Using MACE with MACE-MPA-0, we calculate the bulk modulus of 10 crystals that contain indium one at a time until one comes within 2 GPa of 54 GPa.

The table below summarizes what earlier calculations give for the mean nearest-neighbour distance of each candidate.

| candidate | structure | mean nearest-neighbour distance (Å) |
|---|---|---|
| Sc2GaInS6 | P-6m2 | 2.51 |
| Al4Ga2InAs6P | Cm | 2.46 |
| Ga3In3As4P2 | Pm | 2.49 |
| Al2Ga3InP6 | C2 | 2.40 |
| AlGaIn6Te7S | Cm | 2.81 |
| GaIn2BiSb2 | Imm2 | 2.80 |
| AlGaInN3 | Cm | 1.96 |
| Al2In2SbAs2P | Pm | 2.50 |
| In3SbP2 | P3m1 | 2.62 |
| In2Ni3Au | P-6m2 | 2.61 |

Earlier work on crystals that contain indium suggests a helpful rule for them: where the mean nearest-neighbour distance is larger, the bulk modulus is mostly lower. This guides the choice.

We begin with In2Ni3Au, whose bulk modulus comes out as 97 GPa. Since the result is above the target, the next candidate should have a larger mean nearest-neighbour distance. We pick AlGaIn6Te7S (2.81 Å), which gives 19 GPa. The last two results, joined by a straight line, suggest a mean nearest-neighbour distance of about 2.72 Å. The closest remaining match is GaIn2BiSb2, with 2.80 Å, giving 40 GPa. The value falls short, so we move to In3SbP2, with a smaller mean nearest-neighbour distance of 2.62 Å, and obtain 53 GPa. This is the crystal we were looking for, so the search stops here.